The task was to find a crystal with a longitudinal speed of sound of 4.655 km/s, within 0.100 km/s, among 9 crystals of two elements. Calculations used PW91 in SIESTA 5.4.2, one crystal after another. The table shows the mean nearest-neighbour distance of the candidates, as found in earlier calculations.

| candidate | structure | mean nearest-neighbour distance (Å) |
|---|---|---|
| MgTe | zinc blende | 2.83 |
| LaGa2 | P6/mmm | 2.79 |
| ZnPt3 | Cu3Au type | 2.78 |
| CdSe | zinc blende | 2.67 |
| RuSi | P2_13 | 2.40 |
| LaN | rock salt | 2.66 |
| Li3As | Fm-3m | 2.67 |
| NbC | rock salt | 2.25 |
| NbH2 | fluorite | 1.98 |

We relied on a trend seen in crystals of two elements. Where the mean nearest-neighbour distance was larger, the longitudinal speed of sound was mostly lower. The next candidate was picked on that basis.

The first candidate was Li3As. Its longitudinal speed of sound came out as 5.360 km/s.

Above the target. A crystal with a larger mean nearest-neighbour distance was needed. We took LaGa2 (2.79 Å), which gave 4.632 km/s.

This was the crystal we were looking for. The search stopped.